This entry determines, by r2SCAN calculations in VASP, the pressure at which SrAl2Si2 (P-3m1) attains a mean nearest-neighbour distance of 2.634 Å within 0.002 Å. Only the settings 0, 1, 2 and 3 GPa are open to calculation.

I start at 0 GPa and obtain 2.657 Å. I next try 1 GPa, because the current value is too high and pressure usually brings the atoms closer together. The run gives 2.645 Å. Drawing a straight line through the two latest results, I expect the target at roughly 1.9 GPa. The nearest setting I can use is 2 GPa. It gives 2.633 Å. With this value inside the tolerance, the search is complete after three runs.